For LiF (rock salt), which share of F replaced by Cl gives an electronic permittivity of 2.84 within 0.05? Calculations with PBEsol in VASP 6.6.1 answer this. The calculations cover 0, 25, 50, 75 and 100 %. No other settings are available.

First run, at 100 %: 3.08. Too high on the first run, which used an end setting. The remaining settings all lie on one side. Next: 75 %. Result: 2.85. The target was 2.84. This result is within the tolerance, so the search stops.